Adjusting the biaxial strain in the (0001) plane to set the mean nearest-neighbour distance of WS2 (P6_3/mmc)

The aim was to find the biaxial strain in the (0001) plane that brings the mean nearest-neighbour distance of WS2 (P6_3/mmc) to 2.435 Å, within a tolerance of 0.002 Å, on the basis of PBE+D3(BJ) calculations carried out in GPAW 26.7.0. Runs can be carried out only at 0, +1.5, +3 and +4.5 %, with no intermediate settings.

A first calculation at +4.5 % gives a value of 2.440 Å. So far the value is too high. It is known that stretching a crystal usually moves its atoms apart, and the search therefore continues with +1.5 %, for which we obtain 2.417 Å.

The results at +1.5 % and +4.5 % enclose the target, so we continued at +3 % between them, which gives 2.428 Å. Although the target of 2.435 Å falls between the results for +3 % and +4.5 %, which are neighbours among the available settings, neither lies within the tolerance. We therefore report +4.5 % as the closest setting, with 2.440 Å. A straight line through the two results crosses the target at about +3.9 %.

The following table gathers the complete set of runs from the preceding discussion, ordered as they were made.

```
strain (%)  mean nearest-neighbour distance (Å)
4.5                                       2.440
1.5                                       2.417
3                                         2.428
```